The task is to find, among 11 crystals that contain vanadium, a crystal whose density is 5.822 g/cm³ to within 0.200 g/cm³. Candidates are computed one by one with PBEsol in VASP. The candidates and their known mean atomic masses are as follows.

```
candidate         mean atomic mass (u)
HfTi2VO8 (P2/m)                  37.76
ZrV2N3 (P-3m1)                   39.19
NbVO4 (P2_1/m)                   34.64
V2GaC (P6_3/mmc)                 45.90
VWN2 (P3m1)                      65.70
TaVN2 (P4/mmm)                   64.98
VWO5 (I4mm)                      44.97
TiVN2 (C2/m)                     31.71
V2WMoO10 (P-4)                   38.69
VMoO5 (Amm2)                     32.41
Zr2V2C3N (R-3m)                  41.80
```

Among crystals that contain vanadium, a higher mean atomic mass has mostly gone together with a higher density in earlier results, and we use this to choose.

We start with VMoO5, whose density comes out as 4.410 g/cm³. The value is below the target, so we turn to a crystal with a higher mean atomic mass. For ZrV2N3, at 39.19 u, the result is 6.820 g/cm³. A linear estimate based on the last two results suggests a mean atomic mass of about 36.38 u. We therefore calculate HfTi2VO8, whose mean atomic mass of 37.76 u is the nearest remaining, and find 5.866 g/cm³. That matches 5.822 g/cm³ within the tolerance, so this crystal is the one sought, found after three runs.